Calculations with PBEsol+D3, run in GPAW 26.7.0, were set up to find the biaxial strain in the (001) plane at which the volume per atom of CaLi2GeO4 (I-42m) reached 11.19 Å³, give or take 0.02 Å³. Only a fixed set of settings was available for the simulations: 0, +1.5, +3 and +4.5 %.

Starting at 0 %, the calculation returned 10.73 Å³. With the current value too low, the search drew on a basic fact: stretching a crystal usually gives it more volume. Following it, the next run was made at +1.5 % and gave 10.84 Å³.

Since the last step had not gone far enough, a run at +3 % followed. It gave 11.00 Å³. According to a linear estimate from the last two points, the target lay at about +4.8 %. The run at +4.5 %, the nearest setting, gave 11.18 Å³. That settled it. The result lay within the tolerance, and four runs had been enough.